Which pressure gives BeSe (zinc blende) the minimum direct gap we want?

For BeSe (zinc blende), the aim is a minimum direct gap of 6.19 eV, within 0.04 eV. The question is what pressure gets there, and G0W0@PBE calculations in ABINIT answer it. Structural relaxation was done beforehand, with PBEsol. The calculations can only be run at a fixed set of settings: 0, 5, 10 and 20 GPa.

To begin with, a calculation at 0 GPa yields 5.72 eV. A shortfall at the very edge of the range tells us where not to look. The search therefore continues on the one remaining side with 10 GPa, which returns 6.42 eV.

Drawing a straight line through the last two results points to roughly 6.7 GPa. The closest setting on offer, 5 GPa, yields 6.16 eV. Close enough: the search is complete.